Looking through point defects in crystals that contain boron for the right substitution energy

The question was which of 13 point defects in crystals that contain boron had a substitution energy of 1.6 eV, within 0.2 eV. We calculated the substitution energy one candidate at a time, with PBEsol in GPAW.

The table below gave the change in volume per atom for every candidate, taken from earlier calculations.

| candidate | crystal structure | defect | change in volume (%) |
|---|---|---|---|
| BPO4 | I-4 | As-doped, cell of 30 atoms | 1.70 |
| MgAlB4 | Immm | Ga-doped, cell of 24 atoms | 1.22 |
| B6AsP5 | Cm | Se-doped, cell of 24 atoms | 1.44 |
| GaBAs2 | R3m | Si-doped, cell of 28 atoms | −0.96 |
| YB2C2 | P4/mbm | Cl-doped, cell of 40 atoms | 4.23 |
| Mn2B | I4/mcm | S-doped, cell of 24 atoms | 2.67 |
| BAs | zinc blende | P-doped, cell of 54 atoms | −0.59 |
| GaB2As3 | P3m1 | Cd-doped, cell of 48 atoms | 2.54 |
| B3BiSbAs | P3m1 | Si-doped, cell of 24 atoms | −0.69 |
| Li3BS3 | Pnma | Be-doped, cell of 28 atoms | −0.62 |
| LiBC | P6_3/mmc | Ge-doped, cell of 54 atoms | 3.57 |
| Al2BAs3 | P3m1 | Si-doped, cell of 36 atoms | 2.34 |
| YCo2B2 | I4/mmm | Fe-doped, cell of 25 atoms | 0.46 |

The choice was guided by earlier results for point defects in crystals that contain boron, where those with a larger change in volume per atom mostly also had a higher substitution energy.

First up was Cd-doped GaB2As3. Its substitution energy was 0.7 eV. Since the result was below the target, we moved to a larger change in volume per atom and took Ge-doped LiBC (3.57 %), which gave 4.0 eV. From the last two results, a straight line gave about 2.82 % as the change in volume per atom to aim for. Among the remaining crystals S-doped Mn2B was closest, at 2.67 %, and it gave 1.6 eV. That result met the target, and we were done after three runs.